One at a time, 11 point defects in crystals that contain germanium are calculated with r2SCAN in the unnamed code until one has a maximum gap near the Fermi level of 0.660 eV, within 0.080 eV.

The table lists the distance to the site's neighbours of each candidate from earlier calculations.

```
candidate   crystal structure                      defect  mean distance to neighbours (Å)
Ca3GeO                   Imma  Sb-doped, cell of 30 atoms                             3.39
SiGe4                    R-3m   P-doped, cell of 70 atoms                             2.43
MgZnSiGeO6                 R3  Ga-doped, cell of 40 atoms                             2.16
Zn2GeSnAs4                I-4  Pb-doped, cell of 40 atoms                             2.69
Si3Ge11                    Cm  In-doped, cell of 28 atoms                             2.59
Zn2SiGeAs4                I-4  Al-doped, cell of 32 atoms                             2.44
MgGeO3                    R-3  Mn-doped, cell of 40 atoms                             2.16
GeSn4Te5                   I4  Pb-doped, cell of 40 atoms                             3.19
SiGeSn2O8                Cmm2  Nb-doped, cell of 48 atoms                             2.04
Ca3GeS                   Pnma                       25% N                             2.46
Si5Ge7                     C2                      10% Ga                             2.41
```

The choice is guided by earlier results for point defects in crystals that contain germanium: where the distance to the site's neighbours is larger, values of maximum gap near the Fermi level are mostly lower. First comes P-doped SiGe4, which gives 0.533 eV. That is too low, so a crystal with a smaller distance to the site's neighbours comes next: Si5Ge7 with 10% Ga, with 2.41 Å. It gives 0.663 eV. Being close enough to 0.660 eV, this crystal ends the search.